**Finding the biaxial strain in the (001) plane that gives ZrZn4Sb2As2 (P4/mmm) a target density**

For ZrZn4Sb2As2 (P4/mmm), the biaxial strain in the (001) plane is sought at which the density comes to 6.06 g/cm³ (within 0.03 g/cm³). Calculations with PBEsol in the unnamed code were used for this. Runs can only be performed at the following settings: -3, -1.5, 0, +1.5 and +3 %.

A first calculation was made at −3 %, giving 6.60 g/cm³. The value so far is too high. Since stretching a crystal usually lowers its density, the next run uses 0 %, which gives 6.32 g/cm³. From a straight line through the two most recent results, the target should be met near +2.8 %. The run was made at +3 %, the nearest possible setting, giving 6.06 g/cm³. This falls within the tolerance, so the search is complete after three runs.